**On finding a specified formation energy among crystals that contain titanium**

This section searches 13 crystals that contain titanium for a formation energy of -2.31 eV/atom within 0.10 eV/atom, calculating one candidate at a time with PBEsol in VASP 6.6.1.

From earlier calculations, the volume per atom of the candidates is as follows.

```
candidate   structure  volume per atom (Å³)
TiTaPb2O6       Fm-3m                12.669
ZrTiN          Pmn2_1                13.898
TiWPC             R3m                12.469
Ti3NbO8          P2/m                10.686
TiMoSi2          Pmm2                14.299
Ti3Sb           Pm-3n                17.110
Zr2Ti2CoPt       C2/m                16.519
Ti8CN3           C222                12.515
Lu2MgTiO6      P4/mmm                10.987
Hf2TiWO8           Pm                11.621
Ti4AlCu3       I4/mmm                14.206
Ti2FeRu        P4/mmm                13.293
Ti2NiMoSi4         Pm                13.898
```

The selection relies on a trend found earlier for crystals that contain titanium: a larger volume per atom mostly accompanies a higher formation energy.

The first calculation, for Ti2NiMoSi4, yields a formation energy of -0.55 eV/atom.

Too high a result calls for a smaller volume per atom. The candidate Lu2MgTiO6, at 10.987 Å³, gives -2.96 eV/atom.

The last two results, connected by a straight line, point to a volume per atom of about 11.772 Å³. The next candidate is therefore Hf2TiWO8, whose volume per atom of 11.621 Å³ is closest. Its result is -3.02 eV/atom.

The result for Hf2TiWO8 moved away from the target, contrary to the rule of thumb, so the volume per atom alone does not determine the outcome. The search continues. Since the value is too low, the search moves to a larger volume per atom and takes TiTaPb2O6 (12.669 Å³), which yields -2.30 eV/atom.

The crystal sought has thereby been found, after four runs in total.